The question here is at which biaxial strain in the (001) plane the density of Si2GeSnO8 (P1) reaches 3.170 g/cm³, within 0.010 g/cm³. Calculations with PET-OMat-S in UPET are used to answer it. Calculations can be run only at the following settings: -3, -1.5, 0, +1.5 and +3 %.

Starting at 0 %, the calculation gives 3.015 g/cm³.

With the result too low, the choice of the next setting follows from the fact that stretching a crystal usually lowers its density. Running −1.5 % gives 3.090 g/cm³.

The straight line through the last two points crosses the target at about −3.1 %. Running at −3 %, the closest available setting, gives 3.168 g/cm³.

With this result inside the tolerance, the search for 3.170 g/cm³ is complete after three runs.

The runs discussed so far are summarized below, in the sequence in which they were performed.

| strain (%) | density (g/cm³) |
|---|---|
| 0 | 3.015 |
| −1.5 | 3.090 |
| −3 | 3.168 |